I now ask what biaxial strain in the (001) plane brings the basal-plane lattice thermal conductivity at 300 K of ZnSe (zinc blende) to 21.6 W/(m K), allowing a tolerance of 0.1 W/(m K). To find out, I carried out a series of PET-MAD-S 1.6 calculations in UPET. Calculations are available only at the following settings: -1.5, -0.75, +0.75 and +1.5 %.

I started the search at +0.75 %, where the value comes out as 20.5 W/(m K). This is too low. Since one run does not tell me in which direction to move, I made a second run at -0.75 %, which gives 21.6 W/(m K). That is close enough to 21.6 W/(m K), and the search is complete.